Worked exercise: screening crystals of space group R-3m that contain yttrium for a given Young's modulus

Using PET-OMat-S in UPET 0.3.1, we calculated the Young's modulus of one candidate at a time, looking among 11 crystals of space group R-3m that contain yttrium for a value of 43 GPa within 10 GPa. Before the search, we gathered the formation energy of each candidate from earlier calculations:

| candidate | formation energy (eV/atom) |
|---|---|
| Y2AlAg5 | -0.28 |
| Y3In2N5 | -0.97 |
| Y2ScGaN4 | -1.33 |
| YAl4N5 | -1.19 |
| Y2ScAlN4 | -1.56 |
| YTlSe2 | -1.41 |
| Y4InAgHg2 | -0.47 |
| YSc2Al2N5 | -1.51 |
| Y2Sc3N5 | -1.85 |
| Y2ScInN4 | -1.30 |
| Y4MgScIr2 | -0.35 |

For crystals of space group R-3m that contain yttrium, earlier results indicated that a higher formation energy mostly went with a lower Young's modulus. We used this to choose among the candidates.

A first run was made for Y3In2N5, giving 234 GPa.

Since the last result was too high, a candidate with a higher formation energy was taken. For Y2AlAg5 (-0.28 eV/atom), 21 GPa was obtained.

The linear estimate from the last two runs was a formation energy of about -0.35 eV/atom. Among the crystals left, Y4MgScIr2, at -0.35 eV/atom, was nearest, and its calculation gave 63 GPa.

After three runs, the search was stopped. The results gathered and the guiding rule placed the formation energy of the wanted crystal between -0.35 eV/atom and -0.28 eV/atom, but no remaining candidate had a value there. Of the crystals computed, Y4MgScIr2 came closest, with 63 GPa.